At which biaxial strain in the (11-20) plane does the band gap of Si3N4 (P31c) come to 4.44 eV? We accept results within 0.01 eV. The calculations use PBEsol in the unnamed code. The runs are limited to -1, -0.5, 0, +0.5 and +1 %.

The first run is at 0 %. It gives 4.55 eV.

This is above the target. We cannot yet tell which way to move. A second run at +1 % gives 4.58 eV.

The last step moved away from the target. We try −0.5 % instead, on the other side. This gives 4.50 eV.

The result moved toward the target but fell short. We take a further step, to −1 %, and get 4.44 eV.

This is within the tolerance, and the search is finished.